This search seeks the strain along [110] under uniaxial stress for which Mo (bcc) has a transverse strain of 0.145 %, with a tolerance of 0.030 %. Each run is an r2SCAN calculation performed in the unnamed code. Calculations are available only at the following settings: -1, -0.5, +0.5 and +1 %.

The first run, at -1 %, gives 0.310 %.
The result up to this point is too high. Given that a crystal that is stretched in one direction usually shrinks across it, the setting +0.5 % is examined next. It gives -0.147 %.
A linear estimate from the last two runs places the target near -0.46 %. The closest setting available is -0.5 %, which yields 0.152 %.
The result lies within the tolerance, so the search is concluded.

The runs described above are listed below in the order in which they were carried out.

```
strain (%)  transverse strain (%)
-1                          0.310
0.5                        -0.147
-0.5                        0.152
```